**InSe (R3m): finding the strain along [0001] under uniaxial stress that gives the wanted volume per atom**

I wanted the strain along [0001] under uniaxial stress at which InSe (R3m) has a volume per atom of 29.723 Å³, to within 0.030 Å³. To find it, I ran PBE+D3(BJ) in the unnamed plane-wave code. The only settings available for runs are 0, +1, +2 and +3 %.

The first run, at 0 %, gives 29.296 Å³. The result so far is too low. Since stretching a crystal usually gives it more volume, I moved to +2 %, which gives 29.720 Å³. That is within the tolerance, so the search ends here.